We search 9 crystals that contain magnesium for a volume per atom of 34.27 Å³, within 1.00 Å³, running PBE in VASP 6.6.1 for one candidate at a time.

For each candidate, the mean atomic mass is known in advance:

| candidate | structure | mean atomic mass (u) |
|---|---|---|
| Mg4ZnCd3Se3S5 | Cm | 56 |
| MgZnCdHgSe4 | Pm | 90 |
| Mg3CdO4 | Pm-3m | 31 |
| MgNb | CsCl type | 59 |
| Mg7Nb | Fm-3m | 33 |
| MgRuO3 | R3c | 35 |
| Mg4PI5 | P-62m | 76 |
| CaMgF4 | Cmc2_1 | 23 |
| MgCd5Te5Se | Cm | 109 |

Among crystals that contain magnesium, a higher mean atomic mass has mostly gone with a larger volume per atom in earlier results, and this guides which candidate we try.

The first candidate is MgZnCdHgSe4, with a volume per atom of 27.62 Å³. That's too low, so next is a crystal with a higher mean atomic mass: MgCd5Te5Se, at 109 u. It gives 34.75 Å³. This is the crystal we were looking for, so the search ends here.